We looked for the biaxial strain in the (001) plane at which the maximum zone-centre phonon frequency without LO shift of InCuF4 (C2/m) comes to 436.8 cm⁻¹, give or take 0.9 cm⁻¹. All runs were done with PET-OMat-S+D3(BJ) in UPET. We only have calculations at -2.4, -1.6, -0.8 and 0 %, so those are the settings to choose from.

At 0 %, the first result is 454.4 cm⁻¹.
An extreme setting was tried first. The value there is too high. Only one direction is left open. Setting -1.6 % is run next. It yields 439.5 cm⁻¹.
The last step went the right way but not far enough, so the next run goes further, to -2.4 %. It gives 437.1 cm⁻¹.
It is within the tolerance, so the search is done after three runs.